## Exercise: setting the mean nearest-neighbour distance of Si5GeN8 (Pm) by changing the biaxial strain in the (001) plane

Here the task is to tune the biaxial strain in the (001) plane until the mean nearest-neighbour distance of Si5GeN8 (Pm) is 1.753 Å, within 0.001 Å. The runs are done with MACE-MPA-0 in MACE 0.3.16. Keep in mind that runs exist for 0, +1.5, +3 and +4.5 % only.

We start at 0 % and get 1.747 Å. We move to +3 %, since the value so far is too low and stretching a crystal usually moves its atoms apart. This run gives 1.759 Å.

A straight line through the last two runs reaches the target at about +1.5 %. The nearest available setting is +1.5 %, which gives 1.753 Å. This lies within the tolerance of the target, so no further runs are needed.